**Strain along [100] under uniaxial stress as a control on the uniaxial stress of Si2N2O (Cmc2_1)**

We want the uniaxial stress of Si2N2O (Cmc2_1) at 4.3 GPa, within 0.6 GPa. Calculations with PET-OMat-S in UPET 0.3.1 tell us which strain along [100] under uniaxial stress achieves this. The answer has to come from a fixed set of settings, because runs are possible only at -2, -1, +1 and +2 %.

A first calculation at −1 % gives −2.9 GPa. The value so far is too low. Since more stretching needs more tensile stress, we move to +1 %, which gives 2.7 GPa. We fit a straight line to the last two runs and read off about +1.6 %. The run at +2 %, nearest to that, gives 5.5 GPa. The search ends without a match. Between the neighbouring settings +1 % and +2 % the result crosses 4.3 GPa, yet both miss the tolerance. +2 % gives the nearest value, 5.5 GPa, and the crossing lies at about +1.6 % by linear interpolation.